### Screening crystals of two elements for a target minimum direct gap

Among 12 crystals of two elements, one with a minimum direct gap of 3.3 eV, within 0.2 eV, is sought. Calculations use r2SCAN in GPAW, one candidate per run.

Earlier calculations give the formation energy for each candidate:

```
candidate	structure	formation energy (eV/atom)
Nb2O5	Pmmn	-2.9287
CsCl	rock salt	-2.2455
ZrSe2	Pca2_1	-1.4410
Y2O3	Ia-3	-3.9004
GeTe	rock salt	-0.0012
KCl	CsCl type	-2.1883
Ca3P2	P-3m1	-1.3129
BaH2	Pnma	-0.6272
MgSe	zinc blende	-1.4692
K3P	P6_3/mmc	-0.3534
LiH	rock salt	-0.4582
YN	rock salt	-1.9862
```

The choice is guided by earlier results for crystals of two elements: where the formation energy is higher, the minimum direct gap is mostly smaller.

Candidate one, Y2O3, yields 4.7 eV. The result is above target. Next is Nb2O5, with a higher formation energy of -2.9287 eV/atom, giving 3.4 eV. With this result inside the tolerance, this crystal is the answer. The search ends.